## Net spin moment per atom among films that contain sulfur

The question here is which of 13 films that contain sulfur reaches a net spin moment per atom of 0.33 μB, give or take 0.07 μB. We calculated the net spin moment per atom one candidate at a time, using PBEsol in VASP. Earlier calculations give us the mean nearest-neighbour distance of each candidate, listed in the following table.

| candidate | crystal structure | film | mean nearest-neighbour distance (Å) |
|---|---|---|---|
| EuPb2S3(001) | – | 9 Å, Pb at the surface | 2.85 |
| TlNi2SO(101) | – | 7 Å, O at the surface | 2.12 |
| GaMo4S8(001) | F-43m | 4.8 Å | 2.30 |
| Ti7Te2S5(11-20) | – | 11 Å, Te at the surface | 2.47 |
| RbGdS2(11-20) | R-3m | 4.1 Å | 2.77 |
| Ce2SO2(0001) | – | 12 Å, S at the surface | 2.48 |
| CrCuS2(11-20) | R3m | 3.5 Å | 2.22 |
| MnCoS2(10-10) | P-3m1 | 11.3 Å | 2.24 |
| KGdS2(11-20) | R-3m | 6.1 Å | 2.77 |
| TlFeNiS2(100) | I-4m2 | 5.5 Å | 2.29 |
| EuS(110) | rock salt | 12.1 Å | 2.81 |
| V4GaS8(001) | F-43m | 9.6 Å | 2.26 |
| CoSbS(100) | Pmn2_1 | 5.4 Å | 2.20 |

Previous results for films that contain sulfur suggest that the mean nearest-neighbour distance and the net spin moment per atom tend to rise together: a larger mean nearest-neighbour distance mostly means a larger net spin moment per atom. We let this guide our choice.

1. We started with Ti7Te2S5(11-20), which gives 0.14 μB.
2. This is too low, so next we tried a crystal with a larger mean nearest-neighbour distance: Ce2SO2(0001), whose mean nearest-neighbour distance is 2.48 Å. It gives 0.37 μB.

So this is the crystal we were looking for.